# Tuning the mean nearest-neighbour distance of CdS (wurtzite) by thickness of a film with (10-10) faces

The task is to find the thickness of a film with (10-10) faces at which CdS (wurtzite) has a mean nearest-neighbour distance of 2.4461 Å, within 0.0020 Å. The runs use PBEsol in GPAW 26.7.0. The set of possible settings is fixed. It consists of 3.6, 7.1, 10.7 and 14.3 Å.

Start at 14.3 Å. Result: 2.4777 Å. A value that is too high at an end setting leaves one direction open. The search takes that direction. 10.7 Å gives 2.4651 Å. Go further in the same direction. At 7.1 Å, the result is 2.4455 Å. The tolerance is met. The search stops here.